# Finding an elastic constant C44 match among crystals that contain oxygen

Search across 14 crystals that contain oxygen. Target elastic constant C44: 61.2 GPa ± 2.0 GPa. Each candidate is run with SevenNet-0 in SevenNet.

Earlier calculations supply formation energy for all candidates, listed below.

| candidate | formation energy (eV/atom) |
|---|---|
| BaCaSn2O6 (P4/mmm) | −2.169 |
| GaAgO2 (R-3m) | −1.264 |
| PbSb2O6 (P-31m) | −1.466 |
| CaAl2SnO6 (R-3) | −2.629 |
| Cs6IBrO2 (P4/mmm) | −1.299 |
| GaSbO4 (P3_121) | −1.435 |
| Li7HfO6 (R3) | −2.153 |
| HfTiCO (P4/mmm) | −1.651 |
| PrYO2F2 (R3m) | −3.798 |
| MgZnSi2O6 (R3) | −2.449 |
| Na2Sn2O3 (R-3m) | −1.382 |
| ZrZnO3 (R-3) | −2.496 |
| RbZn2BCl2O3 (R32) | −1.896 |
| KNaSb2O6 (R3) | −1.673 |

Among crystals that contain oxygen, earlier results link a higher formation energy to a lower elastic constant C44 in most cases. The search uses this to pick the next candidate.

GaSbO4 is run first and gives 17.4 GPa. This lies below the target. A crystal with a lower formation energy is tried next: CaAl2SnO6, at −2.629 eV/atom. The result is 33.6 GPa. The result is below target, so PrYO2F2, with a lower formation energy of −3.798 eV/atom, is next. It gives 62.4 GPa. That matches the target of 61.2 GPa, so this crystal is the answer. Search closed after three runs.